To identify a crystal with a work function of 4.03 eV (tolerance 0.03 eV) among 9 films that contain aluminium, PBEsol calculations were run in GPAW for one candidate at a time. For each candidate, the mean nearest-neighbour distance was already available from earlier calculations and is listed here.

```
candidate,crystal structure,film,mean nearest-neighbour distance (Å)
AlCu2Au(110),Pmmm,8.8 Å,2.581
Al2Ga(100),C2/m,21.0 Å,2.828
SrAl4(100),I4/mmm,11.0 Å,2.784
AlCuAg(100),I4mm,6.3 Å,2.541
Al4CuPt(11-20),R-3m,4.1 Å,2.459
TaAlRu2(110),P4/mmm,8.7 Å,2.591
AlWAs(110),I4mm,9.3 Å,2.591
AlAg(11-20),R-3m,5.8 Å,2.635
MgSc2Al(110),Heusler,4.9 Å,2.927
```

The choice was guided by earlier results for films that contain aluminium, in which a larger mean nearest-neighbour distance mostly went with a smaller work function. A first calculation for SrAl4(100) yielded a work function of 3.73 eV. Since the value fell short of the target, the next candidate had a smaller mean nearest-neighbour distance. This was AlAg(11-20) (2.635 Å), which gave 4.03 eV. This crystal met the requirement, and the search ended after two runs.